## Finding the share of Rh replaced by Au that gives MgRh (CsCl type) a chosen bulk modulus

At which share of Rh replaced by Au does the bulk modulus of MgRh (CsCl type) come to 109.4 GPa, within 2.0 GPa? Calculations with PET-OMAD-S in UPET give the answer. Calculations are available only at the following settings: 0, 25, 50 and 100 %.

At 0 %, the first run gives 121.6 GPa.

With the first run at the edge of the range and its value too high, there is just one direction left. We continue with 50 % and obtain 108.4 GPa.

The result lies within the tolerance, and no further runs are needed.

Between the runs, the value should pass exactly 109.4 GPa at about 46.2 %, judging by interpolation.